### Solving for biaxial strain in the (111) plane: the density of LaAlO3 (cubic perovskite)

We look for the biaxial strain in the (111) plane that brings the density of LaAlO3 (cubic perovskite) to 6.439 g/cm³ within 0.020 g/cm³, using PBE+D3(BJ) in Quantum ESPRESSO. The set of possible settings consists of 0, +1.5, +3 and +4.5 % and nothing in between.

We begin with 0 %. The result is 6.576 g/cm³.

The current result is too high. We use the fact that stretching a crystal usually lowers its density and choose +1.5 % as the next setting. This run gives 6.426 g/cm³.

This matches the target 6.439 g/cm³ within the tolerance, so no further run is needed. The search uses two runs.